At which pressure does the lattice parameter a of InAuO (P-42m) reach 4.92 Å, within 0.01 Å? We answer this with a series of SevenNet-l3i5 calculations in SevenNet. Only the settings 0, 2, 4 and 6 GPa were available for the calculations, and any answer must be drawn from them.

We begin at 0 GPa, which yields 5.04 Å. The value so far was too high. Because pressure usually shortens the lattice parameters, the next run used 2 GPa, which gave 4.98 Å. Drawing a straight line through the last two results places the target near 4.0 GPa. The run at 4 GPa, the nearest possible setting, gives 4.95 Å. A straight line through the last two runs reaches the target at about 6.0 GPa. The nearest available setting is 6 GPa, which gives 4.92 Å. This meets the target of 4.92 Å within the tolerance, and the search stops.